Biaxial strain in the (11-20) plane as a control on the volume per atom of MgB2 (P6/mmm)

The aim here is to find the biaxial strain in the (11-20) plane at which MgB2 (P6/mmm) attains a volume per atom of 9.397 Å³, to within 0.020 Å³. The volume per atom is computed with r2SCAN in the unnamed plane-wave code. Calculations are available only at the following settings: -2.4, -1.6, -0.8 and 0 %.

A first calculation at 0 % gives a value of 9.540 Å³. The current value is too high, and the physics offers a clear guide here: stretching a crystal usually gives it more volume. Following this, the search turns to −0.8 %, where the value is 9.402 Å³. This meets the target of 9.397 Å³ within the tolerance, which concludes the search after two runs.